The aim is to find, among 17 crystals that contain titanium, one with a mean nearest-neighbour distance of 2.593 Å, give or take 0.030 Å. Candidates are calculated one by one with LDA in the unnamed code. Here is the mean atomic mass of every candidate, which is known beforehand.

| candidate | mean atomic mass (u) |
|---|---|
| TiAg (P4/nmm) | 77.9 |
| BaTiO3 (P4mm) | 46.6 |
| BaTiO3 (Amm2) | 46.6 |
| LiTiPO5 (Pnma) | 20.7 |
| ZrTiSi2 (Cmmm) | 48.8 |
| Ti2Cu3Mo (P3m1) | 63.7 |
| TiVPb2O6 (Pmm2) | 60.9 |
| TiV2RuO8 (Imm2) | 31.6 |
| TiNbW2Se4S4 (P-6m2) | 79.4 |
| ZrTi2Pb3O9 (Cm) | 63.5 |
| TiNbVMoO8 (Cm) | 34.6 |
| ZrTi2VSi4 (Pmmm) | 43.8 |
| Sr2TiMoO6 (I4/m) | 41.5 |
| TiH2 (fluorite) | 16.6 |
| HfTiV2O8 (Imm2) | 38.0 |
| Ti2GaP3 (P-6m2) | 43.1 |
| Sr2ZrTiO6 (I4/m) | 41.0 |

The choice is guided by a trend seen earlier for crystals that contain titanium: those with a higher mean atomic mass tend to have a larger mean nearest-neighbour distance.

We start with TiAg. Its mean nearest-neighbour distance comes out at 2.790 Å.

Too high, so the next pick has a lower mean atomic mass. That is ZrTi2Pb3O9, at 63.5 u, and it comes out at 2.002 Å.

The result is below the target. Moving to a higher mean atomic mass, we try Ti2Cu3Mo (63.7 u), which gives 2.586 Å.

This is the crystal we were looking for, found after three runs.